The question is which of 11 crystals of space group I-4m2 reaches a formation energy of -0.424 eV/atom, within 0.010 eV/atom. Candidates are calculated one after another using PBE+D3(BJ) in GPAW.

Volume per atom of each candidate, from earlier calculations:

| candidate | volume per atom (Å³) |
|---|---|
| Ga3SbAs2 | 24.97 |
| In3As2P | 27.41 |
| Al2GaAs2P | 22.05 |
| Ga3As2P | 22.29 |
| In3SbAs2 | 30.38 |
| Ga3BiAs2 | 25.89 |
| In3SbP2 | 28.34 |
| GeSn2O2 | 19.66 |
| MgHg2SeS2 | 25.73 |
| BeHg2SeS2 | 22.30 |
| ZnHg2SeS2 | 24.68 |

Among crystals of space group I-4m2, a larger volume per atom has mostly gone with a higher formation energy in earlier results, so that guides which candidate to try.

First candidate: In3SbP2, with a formation energy of -0.118 eV/atom.

The value lies above the target. A smaller volume per atom is called for, and BeHg2SeS2, at 22.30 Å³, gives -0.419 eV/atom.

The calculation for BeHg2SeS2 gives -0.419 eV/atom, which meets the target. Total: two runs.